**Finding a crystal with a given minimum direct gap among crystals that contain aluminium**

Target minimum direct gap 1.5 eV, tolerance 0.2 eV, among 8 crystals that contain aluminium. Calculations one candidate at a time, mBJ in VASP. Before these calculations, each structure was relaxed with r2SCAN. Candidates with their known mean atomic mass:

| candidate | mean atomic mass (u) |
|---|---|
| AlIn2BN4 (Cm) | 40 |
| CaAlSbO (P6_3mc) | 51 |
| Al2BN3 (P3m1) | 18 |
| KAlSiO4 (P6_3) | 23 |
| MnAl2O4 (spinel) | 25 |
| BeAl2SiN4 (I-42m) | 18 |
| AlGaIn2O6 (Cm) | 42 |
| Al3CuAs2Se2 (P-4m2) | 57 |

Among crystals that contain aluminium, those with a higher mean atomic mass have mostly had a smaller minimum direct gap in earlier results. The choice follows this trend. Run 1: CaAlSbO. Result 2.5 eV. Since the value is above the target, Al3CuAs2Se2 follows, with its higher mean atomic mass of 57 u. It gives 1.6 eV. With 1.6 eV, Al3CuAs2Se2 meets the target. Runs made: two runs.